# Searching crystals that contain zirconium for a given formation energy

We are looking among 11 crystals that contain zirconium for one with a formation energy of -0.78 eV/atom, give or take 0.05 eV/atom. Each candidate is calculated separately with PBE+D3(BJ) in the unnamed code.

For each candidate, the mean nearest-neighbour distance is already known from earlier calculations, as listed here.

| candidate | structure | mean nearest-neighbour distance (Å) |
|---|---|---|
| Zr3Se4S2 | P-3m1 | 2.63 |
| ZrHfF8 | P2 | 2.12 |
| ZrSnSeS3 | P3m1 | 2.62 |
| Zr4Se3S5 | Cm | 2.58 |
| ZrTaTe2Se2 | Cm | 2.69 |
| Zr2TeSeS2 | Pm | 2.63 |
| Zr2Se3S | P3m1 | 2.64 |
| ZrCl4 | C2/c | 2.40 |
| ZrHfNbN3 | P3m1 | 2.23 |
| ZrTe5 | Cmcm | 2.89 |
| ZrHf2TiS8 | P2/m | 2.50 |

In earlier results for crystals that contain zirconium, the formation energy was mostly higher where the mean nearest-neighbour distance was larger. This tells us which candidate to try next.

For ZrHfF8, the first candidate, the formation energy is -3.65 eV/atom. The result falls short, so we pick ZrTe5, whose mean nearest-neighbour distance is larger at 2.89 Å. We get -0.47 eV/atom. Too high, which points to a smaller mean nearest-neighbour distance. ZrTaTe2Se2, at 2.69 Å, gives -0.79 eV/atom. That is close enough to -0.78 eV/atom. This crystal is the answer, and the search took three runs.